## Finding the pressure that gives Zr2WMoS8 (P3m1) a chosen density

For Zr2WMoS8 (P3m1), the question is which pressure gives a density of 5.35 g/cm³ within 0.01 g/cm³. It is answered with PBE+D3(BJ) calculations, run in VASP. Calculations can be run only at the settings 0, 1, 2 and 3 GPa, so the answer has to be taken from among these values.

The result of the first run, at 0 GPa, is 5.14 g/cm³. Here the value is too low, and pressure raises the density. This points to 1 GPa as the next setting, which yields 5.25 g/cm³. Drawing a straight line through the two latest points puts the target at roughly 1.9 GPa. At 2 GPa, the nearest available setting, the result is 5.35 g/cm³. Since this falls within the tolerance, the search is complete after three runs.